Task: find the biaxial strain in the (100) plane at which the in-plane stress of WMoO6 (Pmma) reaches −4.76 GPa, within 0.80 GPa. Calculations with PET-OMat-S in UPET answer this. Calculations can be set up at -2, -1, +1 and +2 % and at no other settings.

The search begins at −2 %, with a result of −9.60 GPa. The value is too low. Since more stretching needs more tensile stress, the next run uses +1 %, which gives 3.74 GPa.

A linear estimate from the last two runs puts the target at about −0.9 %. The run at −1 %, the closest setting, gives −4.41 GPa. The result lies within the tolerance, and no further runs are needed.